Locating a target mean nearest-neighbour distance among crystals of four elements

Which of 13 crystals of four elements has a mean nearest-neighbour distance of 2.138 Å, within 0.030 Å? We answer this by calculating candidates one by one with r2SCAN in VASP 6.6.1.

For each candidate, the mean atomic mass is known in advance, as listed here.

\begin{tabular}{lr}
\hline
candidate & mean atomic mass (u) \\
\hline
CdCu2SnTe4 (Ama2) & 108.58 \\
GeSnSb4Te8 (P2/m) & 121.37 \\
Sc2AlInO6 (Cm) & 32.77 \\
Ti3Co3Si2Sn (P-62m) & 55.03 \\
Na4OsSN2 (P4/mmm) & 42.78 \\
CoNiRuSi6 (P3m1) & 43.02 \\
Li4Nb4SO7 (Cm) & 33.96 \\
YTaPb2O6 (Pmm2) & 78.03 \\
CoNi2AuSi4 (Pm) & 60.70 \\
GaIn3AsP3 (Amm2) & 72.75 \\
CuAgAuSn (F-43m) & 121.77 \\
Ni3Cu2PdSn2 (Pn-3m) & 80.88 \\
Mg2ZnCd2Ni (F222) & 66.25 \\
\hline
\end{tabular}

In earlier results for crystals of four elements, the mean atomic mass and the mean nearest-neighbour distance mostly rise together, those with a higher mean atomic mass having a larger mean nearest-neighbour distance. We follow this trend in choosing. For Mg2ZnCd2Ni, the first candidate, the result is 2.639 Å. Since the result is too high, we move to Sc2AlInO6, whose mean atomic mass of 32.77 u is lower. Its result is 1.979 Å. From a linear estimate based on the last two candidates, a mean atomic mass of about 40.84 u should meet the target. The nearest remaining crystal is Na4OsSN2, with 42.78 u, and its result is 2.309 Å. Following a straight line through the previous two results leads to a mean atomic mass of about 37.59 u, so the next candidate is Li4Nb4SO7, at 33.96 u. It gives 2.101 Å. Here the search comes to an end without success. According to the guiding rule and the values computed so far, the wanted crystal should have a mean atomic mass from 33.96 u to 42.78 u, but no untried candidate lies in that range. The nearest result was that of Li4Nb4SO7, 2.101 Å.